Goal: find the biaxial strain in the (001) plane at which the product of resistivity and mean free path of W (bcc) reaches 8.241 ×10⁻¹⁶ Ω m², within 0.060 ×10⁻¹⁶ Ω m². Calculated with PBE in SIESTA. Crystal structures: relaxed with PBEsol first. The values here were calculated on those. The available settings are -3, -2, -1 and 0 %. Nothing in between can be run.

Initial setting -1 %. Got 7.999 ×10⁻¹⁶ Ω m².

Too low. Probe at -3 % to find the direction. It gives 7.063 ×10⁻¹⁶ Ω m².

Direction was wrong. Other side, 0 %, gives 8.276 ×10⁻¹⁶ Ω m².

This is within the tolerance of the target. The search ends.

Interpolating between runs, exactly 8.241 ×10⁻¹⁶ Ω m² would come at about -0.13 %.